## Dependence of the mean nearest-neighbour distance of CdCu4HgSn2Te8 (Amm2) on the pressure

The question is at which pressure the mean nearest-neighbour distance of CdCu4HgSn2Te8 (Amm2) reaches 2.608 Å, within 0.005 Å. Calculations with r2SCAN in VASP provide the answer. Only the settings 0, 2, 4 and 8 GPa can be examined, as the runs are restricted to these values.

Starting at 0 GPa, the calculation gives 2.643 Å. Because pressure usually brings the atoms closer together, a result that is too high points to the side of the range where 4 GPa lies, and the run at that setting gave 2.582 Å.

A straight line through the last two results reaches the target at about 2.3 GPa. The nearest available setting is 2 GPa, which gives 2.610 Å. That result falls within the tolerance, which brought the search to an end.